Sought here is the thickness of a film with (100) faces at which Al4GaAs5 (I-4) attains an ionisation energy of 4.915 eV, within 0.010 eV, as calculated with PBEsol in VASP 6.6.1. Runs are restricted to 4.5, 9, 13.5 and 18 Å, and no intermediate settings can be computed.

The first run, at 13.5 Å, gives 4.948 eV. Too high so far. A single run cannot show the direction, so the next run is at 18 Å, which gives 4.983 eV. At 9 Å, on the opposite side, the result is 4.922 eV. This lies within the tolerance, and the search ends here.